The question is at which strain along [100] under uniaxial stress the volume per atom of Pd4SiGe3 (I4mm) reaches 15.396 Å³, within 0.010 Å³. We answer it with PBE+rVV10L calculations in VASP 6.6.1. Keep in mind that the calculations are available at -2.4, -1.6, -0.8 and 0 % and at no other settings.

Starting at 0 %, we obtain 15.571 Å³. The current value is too high, and stretching a crystal usually gives it more volume. This points to -0.8 % as the next setting. The run gives 15.503 Å³.

A straight line through the last two runs reaches the target at about -2.06 %. The nearest available setting is -2.4 %, which gives 15.372 Å³. The target lies between the results at -2.4 % and -0.8 %, so the next run is at -1.6 %, between the two. It gives 15.437 Å³. No setting meets the tolerance. The target of 15.396 Å³ lies between the results for -2.4 % and -1.6 %, which are neighbours among the available settings, but neither is close enough. The closest is -2.4 %, at 15.372 Å³. A straight line between the two results reaches the target at about -2.10 %.

The runs described above are listed here in the order in which they were carried out.

| strain (%) | volume per atom (Å³) |
|---|---|
| 0 | 15.571 |
| -0.8 | 15.503 |
| -2.4 | 15.372 |
| -1.6 | 15.437 |